## A wanted band gap among crystals that contain indium

We calculate the band gap of 13 crystals that contain indium one after another, with LDA in SIESTA 5.4.2, until one lands within 0.05 eV of 1.07 eV. The crystal structures come from an earlier relaxation with r2SCAN.

For every candidate, the mean atomic mass is known in advance:

| candidate | structure | mean atomic mass (u) |
|---|---|---|
| ZnIn2GeO6 | P-6m2 | 46.4 |
| Ga5InP6 | P3m1 | 54.1 |
| AlIn3S6 | R3 | 56.4 |
| AlInP2 | R3m | 50.9 |
| ScAl3In4N8 | Pm | 43.6 |
| Ga2InAgS4 | I4/m | 61.3 |
| ScIn5N6 | P-4m2 | 58.6 |
| Y6ScInN8 | P2/m | 50.3 |
| In3B2Sb3As2 | R3m | 88.1 |
| AlGaIn2As4 | R3m | 78.3 |
| AlGaInN3 | P6_3mc | 42.3 |
| In4NiCu | P4/mmm | 96.9 |
| ZnIn4CdSe8 | C2 | 90.6 |

The choice follows a trend seen in earlier results for crystals that contain indium. Those with a higher mean atomic mass mostly have a smaller band gap. The candidate AlGaIn2As4 goes first and gives 0.00 eV. The value is too low. Next comes AlGaInN3, with a lower mean atomic mass of 42.3 u, and it gives 1.07 eV. That is within the tolerance, so this crystal is the one sought. The search stops here.